# HfTi2WSi4 (Pm): density as controlled by biaxial strain in the (001) plane

The question addressed here is what biaxial strain in the (001) plane gives HfTi2WSi4 (Pm) a density of 8.027 g/cm³, to within 0.030 g/cm³. Each step is a calculation with PET-MAD-S 1.6, carried out in UPET. The available settings are limited to -3, -1.5, 0, +1.5 and +3 %.

The search begins at +1.5 %, which yields 7.769 g/cm³.

The current value is too low, and stretching a crystal usually lowers its density. The search therefore continued with -1.5 %, which produced 8.035 g/cm³.

The result falls within the tolerance, which completes the search.

Between the runs, an interpolated estimate for exactly 8.027 g/cm³ is -1.41 %.